This section determines the share of Ru replaced by Ir at which the volume per atom of RuO2 (rutile) reaches 10.420 Å³, within 0.010 Å³, using PBEsol calculations in the unnamed plane-wave code. Calculations are available only at the settings 0, 25, 50, 75 and 100 %.

The first run, at 100 %, gives 10.510 Å³. The value from the first run, made at the end of the available range, is too high. The search accordingly moves to the settings that remain on one side, beginning with 50 %, which gives 10.391 Å³.

With the target bracketed by 50 % and 100 %, the search continues at 75 %, where the result is 10.451 Å³. The search concludes without success. The target of 10.420 Å³ lies between the values for the adjacent settings 50 % and 75 %, and both miss it by more than the tolerance. The closer value, 10.391 Å³, belongs to 50 %. A linear estimate puts the required setting at about 62 %.